# Finding the shear strain between [1-100] and [0001] that gives InAlN2 (R-3m) a target minimum direct gap

To find the shear strain between [1-100] and [0001] that brings the minimum direct gap of InAlN2 (R-3m) to 2.261 eV (within 0.010 eV), I ran a series of PBEsol calculations in Quantum ESPRESSO 7.5. For this I'm restricted to runs at 0, +1.12, +2.25 and +3.38 %.

I started at +3.38 % and got 1.967 eV. A run at one limit of the range gave a value that is too low. The search can only move inward from there. Next comes +2.25 %, with a result of 2.061 eV. From a linear estimate on the last two runs, the target should be at about -0.2 %. I went with 0 %, the nearest option, and it gives 2.260 eV. That is within the tolerance, so I stopped there.